# Finding the thickness of a film with (010) faces at which Ba3P4 (Fdd2) reaches a chosen band gap

The question here is at which thickness of a film with (010) faces the band gap of Ba3P4 (Fdd2) reaches 0.66 eV, within 0.02 eV. Calculations with r2SCAN in VASP 6.6.1 answer it. One thing to be aware of is that the setting cannot be varied freely. Runs are possible at 4.6, 9.2, 13.8 and 18.3 Å and at no other values.

I started at 4.6 Å, which gives 1.20 eV. Starting at an extreme setting has a useful consequence here: the value was too high, so every remaining candidate lies on the same side. The next run used 9.2 Å and returned 0.81 eV. Still not there, although the change went the right way. The next setting is 13.8 Å, further on, and it gives 0.67 eV. Since this is within the tolerance, the search is finished, with three runs in total.